We search 12 tin-doped crystals for a maximum gap near the Fermi level of 3.5 eV, within 0.1 eV, running r2SCAN in the unnamed plane-wave code for one candidate at a time. For each candidate, the distance to the site's neighbours from earlier calculations is listed here.

```json
[
  {"candidate": "AlGa2In3N6", "crystal structure": "P3m1", "defect": "Sn-doped, cell of 36 atoms", "mean distance to neighbours (Å)": 2.1025},
  {"candidate": "SiS2", "crystal structure": "I-42d", "defect": "Sn-doped, cell of 48 atoms", "mean distance to neighbours (Å)": 2.4034},
  {"candidate": "Al3In5As4P4", "crystal structure": "Cm", "defect": "Sn-doped, cell of 32 atoms", "mean distance to neighbours (Å)": 2.6074},
  {"candidate": "TiAl2O5", "crystal structure": "Cmcm", "defect": "Sn-doped, cell of 48 atoms", "mean distance to neighbours (Å)": 2.0360},
  {"candidate": "Sc2Ge2Te4Se", "crystal structure": "Cm", "defect": "Sn-doped, cell of 36 atoms", "mean distance to neighbours (Å)": 3.0934},
  {"candidate": "ZnO", "crystal structure": "wurtzite", "defect": "Sn-doped, cell of 36 atoms", "mean distance to neighbours (Å)": 2.1804},
  {"candidate": "MgGaInO4", "crystal structure": "R3m", "defect": "Sn-doped, cell of 28 atoms", "mean distance to neighbours (Å)": 2.1330},
  {"candidate": "MgTe", "crystal structure": "wurtzite", "defect": "Sn-doped, cell of 48 atoms", "mean distance to neighbours (Å)": 3.0704},
  {"candidate": "Al3In4Sb7", "crystal structure": "Cm", "defect": "Sn-doped, cell of 42 atoms", "mean distance to neighbours (Å)": 2.7644},
  {"candidate": "AlCu2BS4", "crystal structure": "I-4", "defect": "Sn-doped, cell of 32 atoms", "mean distance to neighbours (Å)": 2.5466},
  {"candidate": "HfTi3O8", "crystal structure": "Immm", "defect": "Sn-doped, cell of 36 atoms", "mean distance to neighbours (Å)": 2.0539},
  {"candidate": "La2Ti2O7", "crystal structure": "Fd-3m", "defect": "Sn-doped, cell of 44 atoms", "mean distance to neighbours (Å)": 2.0731}
]
```

For tin-doped crystals, earlier results show that the maximum gap near the Fermi level is mostly smaller where the distance to the site's neighbours is larger. We let this guide the search.

1. First up is Sn-doped HfTi3O8, which gives 2.4 eV.
2. The result is below the target, which points to a crystal with a smaller distance to the site's neighbours. For Sn-doped TiAl2O5, with a distance to the site's neighbours of 2.0360 Å, the value obtained is 3.5 eV.

This crystal meets the target, and the search ends after two runs.